## Shear modulus search among crystals of two elements

Search among 15 crystals of two elements for a shear modulus of 30.19 GPa (tolerance 3.00 GPa). Each candidate run separately, SevenNet-l3i5 in SevenNet.

Known values of volume per atom from previous calculations, per candidate:

| candidate | structure | volume per atom (Å³) |
|---|---|---|
| Co2Cu | I4/mmm | 11.40 |
| Ga2Au | antifluorite | 20.02 |
| AgMo | WC type | 16.63 |
| Cu2S | antifluorite | 14.26 |
| CoRh | Fd-3m | 12.56 |
| Al3Cu5 | P-6m2 | 13.67 |
| TiMo3 | Cmmm | 16.01 |
| CoRu | Pm | 12.38 |
| NiF2 | P4_2/mnm | 11.49 |
| Bi3Sb5 | R3m | 33.98 |
| Y2O3 | P-4m2 | 16.05 |
| CoSn | CsCl type | 15.70 |
| PtSi | Pnma | 15.39 |
| Ru5Re | P-62m | 14.11 |
| ZnTe | wurtzite | 29.66 |

Among crystals of two elements, those with a larger volume per atom have mostly had a lower shear modulus in earlier results, so the search uses volume per atom as a guide.

Ru5Re first. Result 92.00 GPa.

Too high, so the search moves to a larger volume per atom. ZnTe, with 29.66 Å³, gives 18.46 GPa.

Below target, so smaller volume per atom next: Ga2Au, volume per atom 20.02 Å³, gives 4.04 GPa.

Ga2Au moved the result away from the target, against the rule of thumb. Volume per atom does not decide alone. Search continues. To bring the result up, PtSi is calculated next, with a smaller volume per atom of 15.39 Å³. It gives 31.09 GPa.

This is the crystal sought. Search closed.